## Crystals that contain oxygen: matching a target volume per atom

Target: a volume per atom of 19.54 Å³, within 0.40 Å³. The candidates are 14 crystals that contain oxygen. Their volume per atom is calculated one by one with RPBE in SIESTA. For all candidates, the mean atomic mass is known in advance. The values follow.

| candidate | mean atomic mass (u) |
|---|---|
| SiO2 (I-42d) | 20.03 |
| Ag2O (Pn-3m) | 77.25 |
| AlInO3 (R3c) | 37.96 |
| SiCO4 (Cc) | 17.35 |
| Si3GeO8 (P3) | 23.74 |
| CsScWMoO8 (P3m1) | 48.80 |
| Ba2LaPO6 (Fm-3m) | 54.05 |
| LiPtClO6 (P312) | 37.05 |
| LiCo2CuO4 (C2/m) | 31.54 |
| Ba2LaNbO6 (Fm-3m) | 60.25 |
| LiScZrHfO6 (I-4) | 41.76 |
| MgZnCdO3 (Cm) | 41.68 |
| TaCrO4 (Cmmm) | 49.49 |
| ZrHfPb2O6 (P4mm) | 78.01 |

Among crystals that contain oxygen, a higher mean atomic mass mostly goes with a larger volume per atom. Earlier results show this. The choice of candidate follows from it.

The search starts with SiCO4. The result is 10.75 Å³. The result is too low. Next comes Ba2LaNbO6, with a higher mean atomic mass of 60.25 u. Its value is 17.20 Å³. Drawn straight through the last two results, the line meets the target near 75.81 u in mean atomic mass. Ag2O comes nearest of the rest, at 77.25 u. The value is 19.58 Å³. That is the crystal looked for. No further candidates are needed.